This memo covers a search through 15 crystals that contain silicon for a Debye temperature of 605 K, with a tolerance of 10 K. I run PET-OMAD-S calculations in UPET on one candidate at a time. The table below lists the mean nearest-neighbour distance of each candidate from earlier calculations.

```
candidate         structure  mean nearest-neighbour distance (Å)
Si7SnC8                 R3m                                1.898
ZrTiSi2              Pmn2_1                                2.524
Ti3TaSi2Ge2            Pmmm                                2.590
Mg8SiSn3              Pm-3m                                2.824
Si5Ge4C                 R3m                                2.239
K4Na4SiGe3As8            C2                                2.736
Si9GeC2                  Cm                                2.071
Si2Sn                    Cm                                2.428
BaCaSi4                P2/m                                2.615
ZrTi3Si4               Pmmm                                2.631
HfTi2VSi8                Pm                                2.490
Si7Ge3                 Imm2                                2.360
ZrTiMo2Si8               Pm                                2.505
ZrNbSiGe               Pmm2                                2.640
ZrPtSi         half-Heusler                                2.630
```

Earlier results for crystals that contain silicon show that those with a larger mean nearest-neighbour distance mostly have a lower Debye temperature. This relation guides the choice among the candidates. I began with K4Na4SiGe3As8. Its Debye temperature comes out as 167 K. That is too low, so the next candidate should have a smaller mean nearest-neighbour distance. I chose Si9GeC2, whose mean nearest-neighbour distance is 2.071 Å. It gives 603 K. Si9GeC2 reaches 603 K, close enough to 605 K, and ends the search.